The question is at which strain along [110] under uniaxial stress the band gap of SrSe (rock salt) reaches 3.34 eV, within 0.01 eV. Calculations with G0W0@PBE in VASP provide the answer. The atomic positions and cell shapes had been optimized beforehand with PBEsol. Only the settings -2.4, -1.6, -0.8 and 0 % can be examined, as the runs are restricted to these values.

At 0 %, the initial run yields 3.47 eV. With the first run placed at one end of the range of settings and its result too high, the remaining candidates all lay on one side, and the following run, at -1.6 %, gave 3.38 eV. The straight line connecting the two latest results crosses the target at about -2.31 %, and the nearest available choice, -2.4 %, gives 3.34 eV. That result falls within the tolerance, which brought the search to an end.